Which of these 16 crystals that contain molybdenum has a density of 7.610 g/cm³, within 0.300 g/cm³? We calculate the density with PBEsol in VASP, one candidate at a time. The table below lists the mean atomic mass of each candidate, which is already known.

| candidate | structure | mean atomic mass (u) |
|---|---|---|
| ZrMoCN | P4/mmm | 53 |
| TiMoGe | R3m | 72 |
| RuMoN2 | P4/mmm | 56 |
| Zr3Mo2 | R-3m | 93 |
| MoSnO4 | Pmn2_1 | 46 |
| WMo3N4 | Pmm2 | 66 |
| Ti2TaMo3 | P4/mmm | 94 |
| Ca3HfMoO7 | I4mm | 42 |
| W2MoSi3C3 | I4mm | 65 |
| TiMn2MoO7 | Cm | 33 |
| HfMoCN | I-4m2 | 75 |
| WMo3O8 | Cmmm | 50 |
| WMoN2 | Pmc2_1 | 77 |
| Pt2MoSi3 | Pmc2_1 | 95 |
| CsLiMoO4 | Cm | 43 |
| TiMoC | I4_1md | 52 |

The search is guided by a trend seen in earlier results for crystals that contain molybdenum, where a higher mean atomic mass mostly goes with a higher density. The search starts at CsLiMoO4, and the density we obtain is 3.175 g/cm³. Since we are below the target, we move to a higher mean atomic mass. The candidate is HfMoCN (75 u), and it gives 11.416 g/cm³. A linear estimate from the last two results points to a mean atomic mass near 60 u. The closest remaining candidate is RuMoN2 (56 u), which gives 9.545 g/cm³. Since we are above the target, we move to a lower mean atomic mass. The candidate is MoSnO4 (46 u), and it gives 6.546 g/cm³. Fitting a straight line through the last two points, we aim for a mean atomic mass of about 50 u. That leads us to WMo3O8 (50 u), which gives 7.602 g/cm³. So this crystal fits the target within the tolerance, and we stop here.